The question here is which of 8 crystals of space group Cm that contain bromine has an effective electron mass of 0.27 mₑ, to within 0.01 mₑ. I calculated the effective electron mass of the candidates one after another with PBEsol, using GPAW.

Table 1 lists the minimum direct gap of each candidate, taken from earlier calculations.

```json
[
  {"candidate": "Rb3Ge3I6Br2Cl", "minimum direct gap (eV)": 0.510},
  {"candidate": "Sr4IBr7", "minimum direct gap (eV)": 3.970},
  {"candidate": "Cs2Ge2I3Br3", "minimum direct gap (eV)": 0.457},
  {"candidate": "Ca4IBr7", "minimum direct gap (eV)": 3.905},
  {"candidate": "Mg4IBr7", "minimum direct gap (eV)": 2.882},
  {"candidate": "CsAuBr2Cl", "minimum direct gap (eV)": 0.334},
  {"candidate": "Rb2Ge2I3Br3", "minimum direct gap (eV)": 0.437},
  {"candidate": "CsSrBr3", "minimum direct gap (eV)": 4.405}
]
```

I chose candidates using a trend seen in earlier results for crystals of space group Cm that contain bromine: those with a larger minimum direct gap mostly also have a larger effective electron mass.

The first candidate was CsAuBr2Cl, for which I obtained an effective electron mass of 0.11 mₑ.

The value falls short of the target. I therefore chose a candidate with a larger minimum direct gap, namely Rb3Ge3I6Br2Cl (0.510 eV), and obtained 0.12 mₑ.

This is too low, so I turned to a crystal with a larger minimum direct gap: Ca4IBr7, whose minimum direct gap is 3.905 eV. It gave 0.73 mₑ.

The result lies above the target, which calls for a smaller minimum direct gap. I took Mg4IBr7, at 2.882 eV, and its calculation gave 0.27 mₑ.

This matches the target of 0.27 mₑ within the tolerance, so the search ended here after four runs.